Identifying a crystal with the target minimum direct gap among crystals that contain arsenic

Candidates from 14 crystals that contain arsenic are calculated one by one with HSE06 in VASP 6.6.1 until one has a minimum direct gap of 1.939 eV within 0.200 eV. All crystal structures were relaxed beforehand with PBE. Known values of mean atomic mass for the candidates are given below.

```
candidate       structure  mean atomic mass (u)
BAs           zinc blende                    43
Ga5As4P             I-4m2                    68
Ga2InAsP2           I-4m2                    65
In4AsP3             P-4m2                    78
Rb3As5O9             P31m                    46
Li2Zn2AsP             R3m                    42
AlIn4AsP4            Imm2                    69
Al2Ga3Sb2As3          R3m                    73
Al2AsP              P-4m2                    40
CaMgAsBr             Pmm2                    55
Cu4SnAs10             R3m                    75
In6SbAs4P              R3                    95
Mg2AsBr               R3m                    51
Al4AsP3              Amm2                    34
```

The choice uses the trend found earlier for crystals that contain arsenic: a higher mean atomic mass mostly comes with a smaller minimum direct gap.

First, Ga2InAsP2 is calculated, giving 1.405 eV. The value falls short of the target, so CaMgAsBr, with a lower mean atomic mass of 55 u, comes next and gives 2.009 eV. This result is within tolerance of the target, so this is the crystal sought.